The question is which of 16 films that contain gallium has an electron affinity of 4.24 eV, within 0.06 eV. To answer it, the electron affinity is calculated with HSE06@PBE in GPAW, one candidate after the other. Before these calculations, all structures were relaxed with PBEsol. Below, the band gap of each candidate is given as found in earlier calculations.

| candidate | crystal structure | film | band gap (eV) |
|---|---|---|---|
| Al3Ga2AsP4(010) | Cm | 5.8 Å | 1.058 |
| Ga2InAs2P(100) | Imm2 | 4.0 Å | 2.153 |
| TaGaO4(110) | I4_1/amd | 9.1 Å | 5.077 |
| GaInN2(11-20) | P3m1 | 8.4 Å | 1.678 |
| Al3Ga5In2N10(11-20) | – | 8 Å, In at the surface | 2.518 |
| GaIn2AsP2(010) | Imm2 | 6.1 Å | 0.977 |
| Al4Ga2Sb3P3(11-20) | – | 9 Å, P at the surface | 1.212 |
| GaAs(110) | – | 10 Å, As at the surface | 1.369 |
| Ga2In2SbAsP2(11-20) | – | 8 Å, Sb at the surface | 1.862 |
| LiGaSeS(100) | Pmn2_1 | 3.9 Å | 3.381 |
| Ga2InP3(010) | Imm2 | 5.9 Å | 0.817 |
| Al4GaP5(100) | Imm2 | 7.7 Å | 2.111 |
| Ga2InN3(10-10) | – | 8 Å, In at the surface | 1.281 |
| AlGa2As2P(11-20) | P3m1 | 7.9 Å | 1.742 |
| Ga3AsP2(010) | Imm2 | 17.5 Å | 1.500 |
| GaIn2P3(100) | I-4m2 | 4.0 Å | 2.274 |

Earlier results indicate that, for films that contain gallium, the electron affinity is mostly smaller where the band gap is larger. The choice of candidates follows this pattern.

First in line is LiGaSeS(100), with a calculated value of 3.27 eV. Too low. A smaller band gap should help, so Ga2InN3(10-10) (1.281 eV) comes next and yields 4.27 eV. The result is close enough to 4.24 eV, so this crystal is the one the search was looking for.